**Crystals that contain bromine: locating a target mean nearest-neighbour distance**

The target is a mean nearest-neighbour distance of 3.0341 Å, within 0.0400 Å, among 14 crystals that contain bromine. Each candidate is calculated in turn with PET-MAD-S 1.6, using UPET.

Known values of mean atomic mass for all candidates are listed below.

<table>
<tr><th>candidate</th><th>mean atomic mass (u)</th></tr>
<tr><td>CsRbSnI5Br (Imm2)</td><td>116.83</td></tr>
<tr><td>Zn2IBr3 (P-6m2)</td><td>82.90</td></tr>
<tr><td>CsRbBr2 (R-3m)</td><td>94.55</td></tr>
<tr><td>NaBr (P6_3/mmc)</td><td>51.45</td></tr>
<tr><td>CsKAgBiBr6 (F-43m)</td><td>96.83</td></tr>
<tr><td>Na3BrO (Pm-3m)</td><td>32.97</td></tr>
<tr><td>CsPbBr3 (I4/mcm)</td><td>115.96</td></tr>
<tr><td>Mg2PBr (R3m)</td><td>39.87</td></tr>
<tr><td>AgBr (rock salt)</td><td>93.89</td></tr>
<tr><td>CaBrCl (Cmmm)</td><td>51.81</td></tr>
<tr><td>CsHgBr3 (P6_3/mmc)</td><td>114.64</td></tr>
<tr><td>NaSnBr2F (P4/mmm)</td><td>64.10</td></tr>
<tr><td>NaAsBrN (R3m)</td><td>47.96</td></tr>
<tr><td>Rb5PBr2 (P4/mmm)</td><td>77.27</td></tr>
</table>

Earlier results for crystals that contain bromine show that those with a higher mean atomic mass mostly have a larger mean nearest-neighbour distance. This guides the choice among the candidates.

The search opens with CsPbBr3, whose mean nearest-neighbour distance comes out as 3.1437 Å. With the result too high, CsHgBr3 is chosen for its lower mean atomic mass of 114.64 u. It returns 3.0465 Å. With this result, the crystal sought has been found, and the search stops after two runs.